# The minimum direct gap of CdTe (zinc blende) as the biaxial strain in the (001) plane is varied

We sought the biaxial strain in the (001) plane at which the minimum direct gap of CdTe (zinc blende) reaches 1.73 eV, within 0.01 eV. The minimum direct gap was calculated with mBJ in VASP. The structures used here had been relaxed with PBEsol. Only 0, +0.5, +1 and +1.5 % are available as settings for the runs.

At 0 %, the result is 1.80 eV. An extreme setting was tried first. It gave a value that was too high, which left settings on one side only. The second run, with +0.5 %, gave 1.76 eV. From a straight line through the last two results, the target lies at about +0.88 %. At +1 %, the closest setting, the value is 1.73 eV. This is within the tolerance, and the search ends.